### Worked solution: matching the minimum direct gap of ZrO2 (P4_2/nmc) by choice of biaxial strain in the (001) plane

Here I determine the biaxial strain in the (001) plane at which ZrO2 (P4_2/nmc) reaches a minimum direct gap of 4.158 eV, within 0.020 eV, by calculation with PW91 in ABINIT. The structures used here had already been relaxed with PBE. I can only carry out calculations at -3, -1.5, 0, +1.5 and +3 % and at no other setting.

A first run at +1.5 % yields 3.871 eV. The value is below the target. To learn which direction raises it, I run a second point at +3 % and get 3.569 eV. From the last two points, a straight line gives roughly +0.1 %. The closest setting I can use is 0 %, and it gives 4.122 eV. The direction was right, the step too small, so I try -3 % further on, which gives 4.330 eV. With the target between the values at -3 % and 0 %, I go to -1.5 % and find 4.225 eV. Since -1.5 % and 0 % are adjacent settings whose results straddle the target of 4.158 eV, and both fall outside the tolerance, no setting succeeds. I report 0 % as the closest, with 4.122 eV, and an interpolated estimate of about -0.5 %.